### Finding the biaxial strain in the (0001) plane that gives HfMoN2 (P-6m2) a chosen mean nearest-neighbour distance

Our task is to find the biaxial strain in the (0001) plane for which the mean nearest-neighbour distance of HfMoN2 (P-6m2) comes to 2.066 Å, allowing a deviation of 0.005 Å. The calculations are done with PBE in the unnamed plane-wave code. The calculations can only be run at the following settings: -4.5, -3, -1.5 and 0 %.

A first run at -3 % returns 2.038 Å.

The result so far is too low. Since stretching a crystal usually moves its atoms apart, the next setting should lie on the side that corrects this, so we ran -1.5 %, which gave 2.069 Å.

That is close enough to the target of 2.066 Å, and no further runs were needed. In total the search took two runs.

Interpolated between the runs we have, a value of exactly 2.066 Å lies at about -1.65 %.